### CdS (wurtzite): thickness of a film with (10-10) faces needed for a given minimum direct gap

Looking for the thickness of a film with (10-10) faces that gives CdS (wurtzite) a minimum direct gap of 1.94 eV (within 0.03 eV). Using PBE in Quantum ESPRESSO 7.5. We can compute at 3.6, 7.3, 10.9 and 14.6 Å and at no other settings.

First run at 14.6 Å: 1.34 eV. The first run used the setting at one end of the range. Its value was too low. Only settings on one side are left, so 7.3 Å is next. It gives 1.60 eV. Closer, still short. Further to 3.6 Å. Result: 1.95 eV. This meets the target of 1.94 eV. Done after three runs.